The mean nearest-neighbour distance of MgZn2O3 (P3m1) should reach 1.9660 Å, within 0.0008 Å. The biaxial strain in the (0001) plane needed for this is found from r2SCAN calculations in VASP 6.6.1. Calculations are available only at the following settings: -0.75, 0, +0.75 and +1.5 %.

The search begins at 0 %, with a result of 1.9722 Å. Because stretching a crystal usually moves its atoms apart and the value so far is too high, -0.75 % is the setting to try next. It gives 1.9664 Å. At -0.75 %, the result of 1.9664 Å meets the target. In all, two runs were made.